Here the task is to find which biaxial strain in the (010) plane gives Mg3Zn5Se7S (Pm) a mean nearest-neighbour distance of 2.44 Å, within 0.01 Å, and PET-OMat-S calculations in UPET do the work. What we have to work with is a fixed set of settings, namely -3, -1.5, 0, +1.5 and +3 %.

First we try 0 %. That gives 2.47 Å.

The value so far is too high, and since stretching a crystal usually moves its atoms apart, the next setting to try is -3 %, which gives 2.44 Å.

That is within the tolerance of the target, so the search stops here.